Task: find the pressure at which the lattice parameter c of In2AsP (P-4m2) reaches 5.9214 Å, within 0.0060 Å. Calculations with TPSS in VASP answer this. The answer must come from runs at 0, 1, 2 and 4 GPa, since these are the only settings that can be computed.

A first calculation at 1 GPa yields 6.0119 Å. The value is too high. Since pressure usually shortens the lattice parameters, the next run uses 4 GPa, which gives 5.9212 Å. The target is met within the tolerance, which ends the search.